In this section I look for the biaxial strain in the (001) plane that brings the minimum direct gap of Si (diamond) to 2.966 eV, within 0.010 eV, with calculations done in VASP 6.6.1 at the LAK level. Only the settings -3.6, -2.4, -1.2 and 0 % were available for the runs.

Starting at -2.4 %, the calculation returns 2.804 eV. Since the value is too low and a single run cannot tell which direction to move in, a second run at 0 % was needed, and it gives 2.961 eV. This value is sufficiently close to the target, and so no further runs were needed.